Ca2ZrSnO6 (P4/mmm): setting the band gap by pressure

For Ca2ZrSnO6 (P4/mmm), we search for the pressure that gives a band gap of 2.86 eV, with a tolerance of 0.03 eV. The calculations use PBE in VASP. Calculations are limited to this set: 0, 2.5, 5, 7.5 and 10 GPa.

Our starting point is 0 GPa, with a result of 2.54 eV. The first run, at the outermost setting, gave a value that is too low. With that, the search can only move in one direction. Next comes 5 GPa, with a result of 2.88 eV. The result lies within the tolerance, which completes the search.